**Searching among crystals that contain silver for a particular formation energy**

I had 11 crystals that contain silver and wanted one with a formation energy of -0.47 eV/atom, give or take 0.05 eV/atom. Using r2SCAN in VASP 6.6.1, I calculated the formation energy for one candidate after another. For every candidate, the mean atomic mass is already known:

| candidate | structure | mean atomic mass (u) |
|---|---|---|
| ZrAg | P4/nmm | 99.55 |
| K4Ag2AsP | C2/m | 59.75 |
| ZrAg5Sn2 | Pmm2 | 108.50 |
| NaAl2Ag3B2S8 | C2 | 42.42 |
| Ag3Au3Sn2 | P-6m2 | 143.99 |
| TaAlCoAg | F-43m | 93.68 |
| CsRbAgAuCl6 | F-43m | 73.59 |
| In3Ag2Au3Pd4 | P-3m1 | 131.40 |
| CsKAg2F6 | I422 | 50.17 |
| Rb3Ag3Bi2 | P-6m2 | 124.75 |
| Ag2GeS3 | Cmc2_1 | 64.09 |

Earlier results for crystals that contain silver show that those with a higher mean atomic mass mostly have a higher formation energy, and I used this to guide my choice. The first candidate is Rb3Ag3Bi2, and its formation energy comes out as 0.06 eV/atom. The value is too high, so the next candidate has a lower mean atomic mass: TaAlCoAg, at 93.68 u, giving 0.07 eV/atom. That step with TaAlCoAg took me further from the target, which shows that the mean atomic mass is not everything. The search goes on. Since the value is too high, I chose Ag2GeS3, with a mean atomic mass of 64.09 u, which is lower. The result is -0.30 eV/atom. A straight line through the last two results puts the target at a mean atomic mass of about 50.49 u. Of the remaining candidates, CsKAg2F6 comes nearest (50.17 u), and it gives -2.08 eV/atom. A linear estimate points to a mean atomic mass of roughly 62.76 u. Among the remaining crystals, K4Ag2AsP is closest at 59.75 u, and its result is -0.47 eV/atom. That value is what I was looking for, so the search ends with this crystal.